# Finding the thickness of a film with (11-20) faces that gives MgZnO2 (R3m) a chosen electron affinity

This section finds the thickness of a film with (11-20) faces at which MgZnO2 (R3m) has an electron affinity of 3.56 eV, within 0.01 eV. The runs use PBE in Quantum ESPRESSO. Values can be obtained at 4.9, 6.5, 8.2 and 9.8 Å, but not in between.

The search starts at 9.8 Å. This gives 3.67 eV.
Too high a result at the end of the range leaves only one direction open. The first run gave such a result. The next run therefore uses 6.5 Å. It yields 3.56 eV.
This meets the target of 3.56 eV within the tolerance. The search is complete.